The band gap of Li4NF (I4_1/a) should come to 2.366 eV, within 0.020 eV. I search over the biaxial strain in the (001) plane, with vdW-DF-cx in VASP. All structures had been relaxed with PBEsol first. I have no settings other than -2.4, -1.2, 0, +1.2 and +2.4 % to work with.

At 0 % the result is 2.282 eV.

Too low. One run does not show which way to go, so I try -1.2 %. It gives 2.372 eV. That meets the target of 2.366 eV, and I end the search.